## Screening crystals that contain zirconium by formation energy

Which of these 12 crystals that contain zirconium reaches a formation energy of −0.9416 eV/atom, within 0.0100 eV/atom? We find out by running rVV10 in VASP 6.6.1 on one candidate after another.

From earlier calculations we already know the mean nearest-neighbour distance of each candidate:

| candidate | structure | mean nearest-neighbour distance (Å) |
|---|---|---|
| ZrSn3S8 | P-3m1 | 2.61 |
| ZrWTe2S2 | P-6m2 | 2.73 |
| ZrIn | P4/nmm | 3.04 |
| ZrTeSe | P6_3mc | 2.81 |
| ZrTe2 | Pa-3 | 2.96 |
| ZrGeN2 | R-3m | 2.32 |
| ZrHfN2 | R3m | 2.13 |
| ZrTe | Pnma | 2.92 |
| ZrWTe2S2 | P3m1 | 2.64 |
| Zr2CS2 | I4/mmm | 2.42 |
| Zr2Te3Se | P3m1 | 2.89 |
| ZrPdS4 | P2/m | 2.49 |

We can use a trend from earlier results. For crystals that contain zirconium, the formation energy is mostly higher where the mean nearest-neighbour distance is larger.

The first candidate, Zr2Te3Se, comes out at −0.8300 eV/atom. The value is too high. Going to a smaller mean nearest-neighbour distance, the next candidate is ZrTeSe at 2.81 Å, giving −0.9456 eV/atom. So ZrTeSe is our crystal, at −0.9456 eV/atom, found after two runs.